Using SevenNet-0 in SevenNet 0.13.0, we searched for the biaxial strain in the (001) plane giving a volume per atom of 11.491 Å³ for Co5Si3Ge2 (P4/mmm), to within 0.010 Å³. The search was limited to the settings for which runs were possible, namely 0, +0.75, +1.5 and +2.25 %.

The first run, at +0.75 %, gave 11.528 Å³. Because stretching a crystal usually gives it more volume, and the value so far was too high, we moved to 0 %. It gave 11.456 Å³. The search ended without a match. 0 % and +0.75 % were adjacent settings whose results bracketed 11.491 Å³, yet both fell outside the tolerance. 0 % came closest with 11.456 Å³. Linear interpolation put the target at roughly +0.36 %.